Matching a target maximum atomic spin moment among crystals of four elements

The task is to find, among 8 crystals of four elements, one with a maximum atomic spin moment of 3.12 μB ± 0.09 μB. Candidates are calculated one by one with PBEsol in GPAW 26.7.0. The crystal structures used here were relaxed beforehand with r2SCAN.

Earlier calculations give the density of states near the Fermi level for each candidate. They are listed below.

```
candidate           DOS within 0.2 eV of the Fermi level (states/eV per atom)
Ta2Nb2CrN5 (P-6m2)                                                      0.304
VBeAg2Se4 (I-4)                                                         0.335
Ba2CoWO6 (Fm-3m)                                                        0.475
Ba2NbFeO6 (P4/mmm)                                                      0.256
TlFeAg2S4 (I-4)                                                         0.424
TaFePb2O6 (Pmm2)                                                        0.222
CoWPb2O6 (Fm-3m)                                                        0.441
NbFePb2O6 (P4/mmm)                                                      0.303
```

In crystals of four elements, density of states near the Fermi level and maximum atomic spin moment mostly move in opposite directions, according to earlier results. So a higher density of states near the Fermi level points to a smaller maximum atomic spin moment. This guides the choice.

1. The search starts with CoWPb2O6, whose maximum atomic spin moment is 2.59 μB.
2. The value is too low. So the next pick is TlFeAg2S4, whose density of states near the Fermi level is lower, at 0.424 states/eV per atom. It gives 3.17 μB.

This is the crystal that was sought. The search ends.